# Tuning the volume per atom of CaCu5 (P6/mmm) by biaxial strain in the (0001) plane

Search for the biaxial strain in the (0001) plane that brings the volume per atom of CaCu5 (P6/mmm) to 14.660 Å³, within 0.010 Å³. The values are calculated with PET-OMAD-S in UPET. The set of possible settings is fixed. It consists of 0, +0.5, +1 and +1.5 %.

A first calculation at 0 % yields 14.483 Å³. Because stretching a crystal usually gives it more volume and the current value is too low, the next setting to try is +0.5 %. This yields 14.572 Å³. The last two runs define a straight line. It hits the target near +0.99 %. The run at +1 %, the nearest setting, gives 14.664 Å³. That meets the tolerance, and the search stops after three runs.